A crystal with the wanted Young's modulus among crystals of space group Pmn2_1

Goal: find a crystal among 10 crystals of space group Pmn2_1 with a Young's modulus of 51.3 GPa ± 9.0 GPa. Each candidate gets its own MACE-MPA-0+D3(BJ) run in MACE.

From earlier calculations, the mean nearest-neighbour distance of each candidate is already known:

```
candidate  mean nearest-neighbour distance (Å)
CdBi2O6                                 2.1457
In2TeSe                                 2.7081
VAsO5                                   1.7274
HfSnO4                                  2.0795
ZrGeO4                                  1.9562
HfGeO4                                  1.9504
MgZnO2                                  1.9732
ScAlN2                                  1.9419
AlHO2                                   1.3608
WMoTeS3                                 2.4569
```

Among crystals of space group Pmn2_1, a larger mean nearest-neighbour distance has mostly gone with a lower Young's modulus in earlier results, so the search uses that as a guide. First candidate: CdBi2O6. Its Young's modulus comes out at 120.6 GPa. Too high. Going to a larger mean nearest-neighbour distance, I picked WMoTeS3 (2.4569 Å), which gives 80.2 GPa. The last two results, joined by a straight line, point to a mean nearest-neighbour distance of about 2.6795 Å. Among the candidates left, In2TeSe is nearest, with 2.7081 Å, and gives 31.9 GPa. Nothing found after three runs. The goal was 51.3 GPa, and the results point to a mean nearest-neighbour distance somewhere between 2.4569 Å and 2.7081 Å. No candidate left to try sits in that range. The nearest value came from In2TeSe, with 31.9 GPa.